**Tuning the electron affinity of SrBrF (P4/nmm) by thickness of a film with (100) faces**

Using GPAW with PBEsol, we searched for the thickness of a film with (100) faces that brought the electron affinity of SrBrF (P4/nmm) to 1.57 eV, within a tolerance of 0.03 eV. Only the settings 4.2, 6.3, 8.3 and 10.4 Å were available for the calculations.

At 4.2 Å, the initial run resulted in 2.25 eV. An extreme setting was used first, and its result was too high. This left settings on one side only. Of these, 8.3 Å was calculated next, with a result of 1.63 eV. The previous step moved toward the target without reaching it. A run further along, at 10.4 Å, yielded 1.56 eV. This value fell within the tolerance, so the search was concluded after three runs.